This search looked for the biaxial strain in the (100) plane that brought the minimum direct gap of SbSeI (Pnma) to 1.420 eV, within 0.007 eV, using PBE+D3(BJ) calculations in GPAW. The calculations could be set up only at the following settings: -2.4, -1.2, 0, +1.2 and +2.4 %.

At 0 %, the first result was 1.366 eV. The value fell short of the target, and one run alone gave no direction. A run at +2.4 % followed and gave 1.294 eV. The last step went the wrong way, so the next run was at −1.2 %, on the other side. It gave 1.397 eV. A linear estimate from the last two runs put the target at about −2.0 %, so the next run was at −2.4 %, the closest setting available. It gave 1.425 eV. This met the target within the tolerance. In all, four runs were made.